The question is which of 11 films with (11-20) faces has an electron affinity of 3.51 eV, within 0.05 eV. I answer it by calculating the candidates one after another with PW91 in SIESTA. For the structures I used geometries previously relaxed with PBEsol.

For each candidate, the band gap from earlier calculations is listed below.

```json
[
  {"candidate": "AlGa2AsP2(11-20)", "crystal structure": "P3m1", "film": "5.9 Å", "band gap (eV)": 0.4},
  {"candidate": "VGaC2(11-20)", "crystal structure": "P6_3mc", "film": "6.6 Å", "band gap (eV)": 0.5},
  {"candidate": "Mg3HgTe3S(11-20)", "crystal structure": "P3m1", "film": "6.7 Å", "band gap (eV)": 2.2},
  {"candidate": "Cd4HgTe5(11-20)", "crystal structure": "R3m", "film": "6.9 Å", "band gap (eV)": 1.6},
  {"candidate": "In2SbP(11-20)", "crystal structure": "P3m1", "film": "6.6 Å", "band gap (eV)": 0.7},
  {"candidate": "Al2PN(11-20)", "crystal structure": "P3m1", "film": "3.5 Å", "band gap (eV)": 2.6},
  {"candidate": "KNaI2(11-20)", "crystal structure": "R-3m", "film": "4.7 Å", "band gap (eV)": 4.0},
  {"candidate": "MgSe(11-20)", "crystal structure": "wurtzite", "film": "4.2 Å", "band gap (eV)": 3.3},
  {"candidate": "Cd5SeS4(11-20)", "crystal structure": "R3m", "film": "6.2 Å", "band gap (eV)": 1.9},
  {"candidate": "TiSiC2(11-20)", "crystal structure": "P6_3mc", "film": "6.4 Å", "band gap (eV)": 0.8},
  {"candidate": "HgCdSe2(11-20)", "crystal structure": "P3m1", "film": "4.3 Å", "band gap (eV)": 2.1}
]
```

Earlier results for films with (11-20) faces show that those with a larger band gap mostly have a smaller electron affinity, and I used this to guide my choice.

Starting with MgSe(11-20), I get 2.98 eV for the electron affinity. Since the result is too low, I moved to Al2PN(11-20), whose band gap is smaller at 2.6 eV. The result is 3.04 eV. The value is too low. So the next pick is HgCdSe2(11-20), whose band gap is smaller, at 2.1 eV. It gives 3.53 eV. I therefore ended the search here, since this is the crystal I set out to find.